This workflow searches for the strain along [001] under uniaxial stress that brings the volume per atom of CsPbF3 (cubic perovskite) to 22.43 Å³ (tolerance 0.02 Å³). Each run is a PET-MAD-S 1.6 calculation in UPET 0.3.1. The permitted settings are fixed at -1.5, -0.75, 0, +0.75 and +1.5 %, and no other values can be requested.

The search begins with a run at 0 %. The result is 22.54 Å³. At this point the result is too high. It is known that stretching a crystal usually gives it more volume, so the search moves to -0.75 %, obtaining 22.43 Å³. As this falls within the tolerance, the search is complete after two runs.